Finding the thickness of a film with (0001) faces that gives SiO2 (P3_221) the wanted minimum direct gap

For SiO2 (P3_221), I'm looking for the thickness of a film with (0001) faces that gives a minimum direct gap of 4.573 eV ± 0.008 eV, using r2SCAN in GPAW. The settings we could run are 7.3, 9.1, 10.9 and 12.7 Å. Nothing in between was computed.

The first calculation, at 7.3 Å, gives 4.466 eV.

The value from the first run is too low, and that run used the end setting of the range. So the only settings worth trying are on the opposite side. With 9.1 Å the result is 4.569 eV. That is within the tolerance, so the search stops here.